Films that contain scandium: looking for a suitable electron affinity

The question was which of 13 films that contain scandium has an electron affinity of 1.71 eV, to within 0.10 eV. I calculated the electron affinity for one candidate at a time with HSE06 in VASP. The crystal structures themselves come from an earlier relaxation with PBEsol.

For each candidate, the band gap is known from earlier work, and I've listed it below.

| candidate | crystal structure | film | band gap (eV) |
|---|---|---|---|
| Sc2SnO5(001) | – | 10 Å, O at the surface | 4.8 |
| ScInSeS(11-20) | – | 7 Å, Se at the surface | 1.8 |
| Sc2GeTe3Se(100) | Imm2 | 8.6 Å | 1.0 |
| Sc2InN3(001) | – | 10 Å, Sc at the surface | 1.6 |
| Sc2TiSiO7(010) | Cm | 13.0 Å | 5.6 |
| LaYSc2O6(010) | Cm | 5.2 Å | 3.8 |
| ScNbO4(001) | P2/c | 10.1 Å | 4.6 |
| Sc2GeS4(100) | I-4m2 | 7.8 Å | 1.4 |
| ScGaO3(10-10) | P6_3/mmc | 11.4 Å | 2.6 |
| Sc2Al5In3N10(11-20) | – | 8 Å, Sc at the surface | 2.7 |
| ScInPN(11-20) | R3m | 7.5 Å | 2.0 |
| KScO2(11-20) | R-3m | 4.8 Å | 3.3 |
| ScInS2(11-20) | – | 7 Å, S at the surface | 1.4 |

Within films that contain scandium, earlier results point to a smaller electron affinity for those with a larger band gap in most cases, so I used that as a guide. The search began with ScInSeS(11-20), giving 3.30 eV. With the result too high, I turned to ScNbO4(001), which has a larger band gap (4.6 eV), and obtained 3.19 eV. That is too high, so the next candidate had a larger band gap: Sc2TiSiO7(010), at 5.6 eV. It gave 1.78 eV. So the answer is Sc2TiSiO7(010), at 1.78 eV, found in three runs.